This search asks at which biaxial strain in the (0001) plane the Fermi velocity of IrSn (NiAs type) reaches 8.128 ×10⁵ m/s, within 0.070 ×10⁵ m/s. PBE calculations in VASP answer it. The data set contains runs at -1.6, -0.8, 0, +0.8 and +1.6 % only.

A first run at 0 % returns 7.739 ×10⁵ m/s.

The value lies below the target. A single run cannot tell the direction, so we try +0.8 % next and obtain 7.350 ×10⁵ m/s.

A straight line through the two latest runs hits the target at roughly -0.80 %. At -0.8 %, the nearest available setting, the result is 7.995 ×10⁵ m/s.

We keep the direction and extend the step to -1.6 %, which returns 8.173 ×10⁵ m/s.

The target, 8.128 ×10⁵ m/s, is reached within the tolerance, and the search stops.

An interpolation between the runs places the exact value of 8.128 ×10⁵ m/s near -1.398 %.